### Search over strain along [0001] under uniaxial stress for the volume per atom of Ti (P6/mmm)

Looking for the strain along [0001] under uniaxial stress that gives Ti (P6/mmm) a volume per atom of 17.74 Å³ (within 0.02 Å³). Using MEAM in LAMMPS 22 Jul 2025. Settings are limited to -1.5, -0.75, 0, +0.75 and +1.5 %. Other values cannot be run.

Started at −0.75 %. Result: 17.67 Å³. So far the value is too low. We know that stretching a crystal usually gives it more volume. That points to 0 %, which gives 17.75 Å³. Close enough to 17.74 Å³. Search done after two runs. Interpolation puts exactly 17.74 Å³ at roughly −0.094 %.